Setting the biaxial strain in the (100) plane to reach a chosen density in ZrP2S6 (Fdd2)

At which biaxial strain in the (100) plane does the density of ZrP2S6 (Fdd2) come to 2.34 g/cm³? We accept results within 0.01 g/cm³. The calculations use PBEsol in VASP. The runs are limited to -2.4, -1.2, 0, +1.2 and +2.4 %.

The first result, at +2.4 %, is 2.27 g/cm³. It is known that stretching a crystal usually lowers its density. The current value is too low, so the next setting was +1.2 %. This run gave 2.30 g/cm³. From the last two runs, a straight line puts the target near -0.4 %. We use 0 %, which is nearest. This gives 2.32 g/cm³. A straight line through the last two runs reaches the target at about -1.2 %. The nearest setting we can use is -1.2 %. It gives 2.34 g/cm³. This result is within the tolerance. The search took four runs in total.